**Which crystal to pick among point defects in crystals that contain sulfur for a target change in volume per atom**

Among 13 point defects in crystals that contain sulfur, the task is to find one with a change in volume per atom of -1.005 %, within 0.100 %. Candidates were run with PET-OMat-S+D3(BJ) in UPET, one by one.

The distance to the site's neighbours of each candidate is known from earlier calculations and listed below.

```
candidate   crystal structure                                              defect  mean distance to neighbours (Å)
In2CS                    P3m1    12.5% Ti, +1% biaxial strain in the (0001) plane                           2.1085
ZrSnSe3S                 P3m1  16.7% Sb, +2.4% biaxial strain in the (0001) plane                           3.0215
Cd2HgTe2S                P3m1                           I-doped, cell of 24 atoms                           3.0550
MoS2                 P6_3/mmc                          Nb-doped, cell of 24 atoms                           2.4423
W3MoSe5S3                P3m1                           P-doped, cell of 36 atoms                           2.4343
TiSnSeS3                 P3m1                                            5.56% Bi                           3.0050
ZnS               zinc blende                          Sn-doped, cell of 32 atoms                           2.7045
W2Mo2Se3S5               P3m1                          Nb-doped, cell of 36 atoms                           2.4573
W2Mo2TeS7                P3m1                          Sb-doped, cell of 36 atoms                           2.6033
MgIn2S4              I4_1/amd                          Si-doped, cell of 28 atoms                           2.3737
WMoSe2S2                 P3m1                           P-doped, cell of 24 atoms                           2.4347
Zr2SeS3                  P3m1                          Cl-doped, cell of 24 atoms                           2.6779
W4Se5S3                    Cm                           P-doped, cell of 24 atoms                           2.4495
```

Earlier data on point defects in crystals that contain sulfur point the way here. Those with a larger distance to the site's neighbours mostly show a larger change in volume per atom. Starting with Nb-doped MoS2, the calculated change in volume per atom is 0.602 %. Since the value is too high, the next candidate should have a smaller distance to the site's neighbours. That is In2CS with 12.5% Ti, at 2.1085 Å, and it yields -1.009 %. With -1.009 %, In2CS with 12.5% Ti lies within tolerance, so the search ends after two runs.